The question here is at which biaxial strain in the (100) plane the volume per atom of Co5Pd2 (C2/m) reaches 12.18 Å³, within 0.03 Å³. We'll answer it with EAM calculations in LAMMPS. Keep in mind that the choices are -1.5, 0, +1.5 and +3 %. We can't do a run at any other setting.

Starting at +3 %, we get 12.74 Å³. So far the result is too high. The physics helps here: stretching a crystal usually gives it more volume. Following that, we pick +1.5 %, which comes out at 12.55 Å³. A linear estimate based on the last two runs says about -1.4 %. The nearest setting we have is -1.5 %, giving 12.18 Å³. That lands inside the tolerance around the target of 12.18 Å³, so we stop.

All the runs we just went through are collected below, in the order they were made.

```
strain (%)  volume per atom (Å³)
3                          12.74
1.5                        12.55
-1.5                       12.18
```